The in-plane stress of AlInO3 (R32) as a function of biaxial strain in the (10-10) plane

At which biaxial strain in the (10-10) plane does the in-plane stress of AlInO3 (R32) come to 5.885 GPa, within 0.600 GPa? I answered this with SevenNet-l3i5+D3(BJ) calculations in SevenNet 0.13.0. The settings are limited to -2, -1, +1 and +2 %, so any run has to use one of them.

I started at +1 %, which gave 2.986 GPa.

The value so far is too low. Since more stretching needs more tensile stress, I moved to +2 %, which gave 5.847 GPa. Since this lies within the tolerance, no further runs were needed. The search took two runs in total.